Goal: among 11 crystals that contain tin, find one with a Debye temperature of 385 K, within 20 K. Debye temperature is calculated one candidate at a time with PET-MAD-S 1.6 in UPET.

Known mean atomic mass for each candidate:

```json
[
  {"candidate": "Si4Ge4SnPb3 (P1)", "mean atomic mass (u)": 95.26},
  {"candidate": "NaSnN (P6_3mc)", "mean atomic mass (u)": 51.90},
  {"candidate": "Nb2VSn (Ama2)", "mean atomic mass (u)": 88.87},
  {"candidate": "Zn2Cu2SiSn3P8 (C2)", "mean atomic mass (u)": 55.62},
  {"candidate": "AgAuSn2 (P-3m1)", "mean atomic mass (u)": 135.56},
  {"candidate": "ZnCdSn6Te8 (I4/mmm)", "mean atomic mass (u)": 119.43},
  {"candidate": "Si3SnC4 (P-43m)", "mean atomic mass (u)": 31.38},
  {"candidate": "MgSnO3 (R-3)", "mean atomic mass (u)": 38.20},
  {"candidate": "CuAgHgSnSe4 (I-4)", "mean atomic mass (u)": 100.83},
  {"candidate": "TiWSn4 (Fdd2)", "mean atomic mass (u)": 117.76},
  {"candidate": "Ga2SnPbAs2P2 (Cm)", "mean atomic mass (u)": 84.64}
]
```

Earlier results for crystals that contain tin show that a higher mean atomic mass mostly comes with a lower Debye temperature. This guides the choice of candidate.

The first crystal calculated is MgSnO3, with a Debye temperature of 581 K.

Result too high. Next candidate Ga2SnPbAs2P2, mean atomic mass 84.64 u, higher than before. Result 249 K.

The last two points, joined by a straight line, reach the target at mean atomic mass ≈ 65.62 u. Next Zn2Cu2SiSn3P8 (55.62 u): 334 K.

This lies below the target. A crystal with a lower mean atomic mass is tried next: NaSnN, at 51.90 u. The result is 388 K.

This crystal meets the target within tolerance. The search stops here.